To find the strain along [001] under uniaxial stress at which Ga3P2N (Cmc2_1) has a minimum direct gap of 2.487 eV (within 0.010 eV), I ran a series of HSE06@PBE calculations in GPAW. The geometries used here come from an earlier relaxation with PBEsol. Runs are possible at 0, +0.8, +1.6 and +2.4 % and at no other settings.

At +2.4 %, the calculation gives 2.394 eV. Since the starting point was an extreme setting and the result was too low, the search can only move in one direction. The next candidate is +0.8 %, and it yields 2.576 eV. A straight line through the last two runs reaches the target at about +1.58 %. The nearest available setting is +1.6 %, which gave 2.487 eV. With the result inside the tolerance, the search stops at this point.

All of the runs discussed so far are collected in the following table, in the sequence in which they were performed.

```
strain (%),minimum direct gap (eV)
2.4,2.394
0.8,2.576
1.6,2.487
```